This section seeks, among 11 sheets that contain lead, one whose density of states near the Fermi level is 0.57 states/eV per atom within 0.02 states/eV per atom. Each candidate is calculated in turn with rev-vdW-DF2 in VASP.

For each candidate, the mean nearest-neighbour distance is already known from earlier calculations and is given in the following table.

\begin{tabular}{lrr}
\hline
candidate & form & mean nearest-neighbour distance (Å) \\
\hline
SnPbNF & 3 layers & 2.275 \\
CuPbO2 & single layer & 2.049 \\
GeSnPbTe4 & 2 layers & 2.985 \\
SiSnPbC & single layer & 2.207 \\
SnPbTeSe2 & 2 layers & 2.858 \\
Ge2PbC3 & 2 layers & 1.962 \\
GePbTeC & single layer & 2.280 \\
Ga2GePbTe2 & 2 layers & 2.626 \\
TiPbTe3 & single layer & 2.877 \\
Si2Pb3C3 & single layer & 2.048 \\
Si4SnPbC4 & single layer & 2.028 \\
\hline
\end{tabular}

The choice of the next candidate draws on earlier results for sheets that contain lead: there, a larger mean nearest-neighbour distance mostly accompanies a higher density of states near the Fermi level.

Starting with Si2Pb3C3, the calculation gives 0.21 states/eV per atom. Too low a result points to a larger mean nearest-neighbour distance, and TiPbTe3, at 2.877 Å, is calculated next, yielding 0.56 states/eV per atom. This crystal is therefore the one that was sought.